# Setting share of In replaced by Al to reach a chosen lattice parameter c in GaIn3N4 (Cm)

At which share of In replaced by Al does the lattice parameter c of GaIn3N4 (Cm) reach 5.402 Å, within 0.030 Å? This is determined here through r2SCAN calculations in the unnamed code. Only the settings 0, 33.3, 66.7 and 100 % are accessible to the calculations.

The first run, at 66.7 %, gives 5.611 Å.

The value exceeds the target, and one run alone does not indicate the direction of change. A second run at 100 % yields 5.410 Å.

The value is sufficiently close to the target of 5.402 Å, and the search is complete after two runs.